In this exercise we look for the biaxial strain in the (100) plane at which TiSe2O6 (P2_1/c) has a minimum direct gap of 3.822 eV, within 0.007 eV. The calculations are done with HSE03 in the unnamed plane-wave code. The crystal structures used here had been relaxed beforehand with another method, PBE. The setting cannot be varied freely here, because results can be obtained at -3, -1.5, 0, +1.5 and +3 % and at no other values.

At 0 %, the starting point, the result is 3.803 eV.

The result falls short of the target. To learn which way to go, we add a run at +3 %, which yields 3.864 eV.

A straight line through the last two runs reaches the target at about +0.9 %. The nearest available setting is +1.5 %, and it gives 3.837 eV.

The search therefore ends without a setting that satisfies the tolerance. Between the neighbouring settings 0 % and +1.5 % the result passes through the target of 3.822 eV, but neither run lands close enough to it. The best we can offer is +1.5 %, with 3.837 eV. Interpolating linearly between the two results, we would expect to reach the target at about +0.8 %.